**Target uniaxial stress of ZrTiMo2Si4 (Pmm2): scan over strain along [001] under uniaxial stress**

This search looked for the strain along [001] under uniaxial stress at which ZrTiMo2Si4 (Pmm2) had a uniaxial stress of -1.42 GPa, within 0.20 GPa. All runs used r2SCAN in VASP. Runs could be carried out only at -2, -1, +1 and +2 %.

The search began with a run at -2 % and a result of -2.55 GPa. The value at that point was too low. Since more stretching needs more tensile stress, the next run used +1 %, which gave 1.21 GPa. The last two runs, joined by a straight line, pointed to about -1.1 %. The next run was therefore made at -1 %, the nearest available setting, and gave -1.31 GPa. This met the requirement, and no further runs were made.